Protocol: the biaxial strain in the (0001) plane needed for a target density of TiTeSe (P-6m2)

At which biaxial strain in the (0001) plane does the density of TiTeSe (P-6m2) come to 5.615 g/cm³, within 0.020 g/cm³? I settle this with rev-vdW-DF2 calculations in VASP. The protocol allows runs at -1.5, 0, +1.5 and +3 % and at no other settings.

I start at 0 %. The result is 5.772 g/cm³. So far the value is too high. It is known that stretching a crystal usually lowers its density. I therefore choose +1.5 % as the next setting and obtain 5.667 g/cm³. The direction was right, but the step too short. At +3 %, further on, the result is 5.569 g/cm³. Between +1.5 % and +3 % there is no further setting to try, and the target of 5.615 g/cm³ falls between their results. Neither is within the tolerance. Closest: +3 %, giving 5.569 g/cm³. Linear estimate for the target: about +2.3 %.